# A target density of states near the Fermi level among crystals of space group P-6

Among 10 crystals of space group P-6, one with a density of states near the Fermi level within 0.010 states/eV per atom of 0.456 states/eV per atom is sought. Calculations with PBE in FLEUR MaX-R8.1 are run for one candidate at a time. Before these calculations, the crystal structures had been relaxed with PBEsol.

Already available for all candidates is the mean atomic mass, given in this table.

| candidate | mean atomic mass (u) |
|---|---|
| MgCdPt4 | 153 |
| Ru6SiGe2 | 87 |
| ZrRuWN3 | 70 |
| NaMgPt4 | 138 |
| Ta2RuN3 | 84 |
| TaVMoP3 | 70 |
| Ta2NbC3 | 82 |
| Ni6As2P | 59 |
| Ti3Co3SiGe2 | 55 |
| Ta2NbP3 | 91 |

Earlier results for crystals of space group P-6 show that those with a higher mean atomic mass mostly have a lower density of states near the Fermi level. This guides the choice of candidates. The search begins with Ta2RuN3, which gives 0.635 states/eV per atom. Since the value is above the target, a candidate with a higher mean atomic mass is chosen: MgCdPt4, at 153 u. Its result is 0.461 states/eV per atom. Here the search is complete. This is the crystal that matches 0.456 states/eV per atom.